**Locating a crystal with a given effective electron mass among crystals that contain oxygen**

Among 10 crystals that contain oxygen, we look for one with an effective electron mass of 0.257 mₑ, within 0.050 mₑ. Each candidate is calculated in turn, using PBEsol in VASP 6.6.1. The following table collects the minimum direct gap of the candidates, as found in earlier calculations.

```
candidate	minimum direct gap (eV)
CsLaAu4O8 (I-4)	1.513
Ta2O5 (C2/c)	3.287
Si2Sb2O7 (Fd-3m)	2.508
Sc2O3 (P-3m1)	3.873
RbNaO (P4/nmm)	0.957
Ba2HfTiO6 (P4mm)	2.491
PbSO3 (P2_1/m)	3.267
Li8SnO6 (P6_3cm)	2.321
Zn5CdO6 (Cm)	0.385
TiSn2Pb3O9 (Pm)	1.998
```

Among crystals that contain oxygen, a larger minimum direct gap has mostly gone together with a larger effective electron mass in earlier results, and we use this to choose.

For the first candidate, TiSn2Pb3O9, the calculation gives 0.441 mₑ. That is too high, so next we take a crystal with a smaller minimum direct gap: RbNaO, whose minimum direct gap is 0.957 eV. It gives 0.376 mₑ. Too high. The next candidate, Zn5CdO6, has a smaller minimum direct gap (0.385 eV) and gives 0.087 mₑ. There is no match, then. According to both the search rule and the results in hand, the crystal we want ought to have a minimum direct gap somewhere between 0.385 eV and 0.957 eV. None of the untried candidates lies between those values. Of everything computed, RbNaO came closest, at 0.376 mₑ.